To find which of 15 crystals that contain indium has a minimum direct gap of 3.1 eV within 0.1 eV, we run PW91 calculations in GPAW, one candidate at a time. The geometries were taken from an earlier relaxation carried out with PBE. The candidates and their known mean atomic mass are as follows.

```
candidate          mean atomic mass (u)
AlIn2AsP2 (P3m1)                  65.58
In2O3 (C2/m)                      55.53
LaIn3B4O12 (R32)                  35.93
Sc5InN6 (P2/m)                    35.30
Y2ScInN4 (I-4m2)                  49.20
NbInO4 (P2/c)                     45.29
ScInSe3 (R-3c)                    79.34
Sc2InN3 (P-3m1)                   41.13
Al2GaInO6 (R3)                    33.45
GaInN2 (Pmn2_1)                   53.14
AlGa4InN6 (P3m1)                  42.06
AlGa2InP4 (Cm)                    50.64
GaInO3 (C2/m)                     46.51
AlInCu2O4 (P-3m1)                 41.61
InCuO2 (Pna2_1)                   52.59
```

Earlier results for crystals that contain indium show that those with a higher mean atomic mass mostly have a smaller minimum direct gap, which helps guide the choice here. First up is Y2ScInN4, which gives 0.9 eV. With the result below the target, we try Al2GaInO6, whose mean atomic mass of 33.45 u is lower. Its result is 3.1 eV. This is the crystal we were looking for, so the search stops here.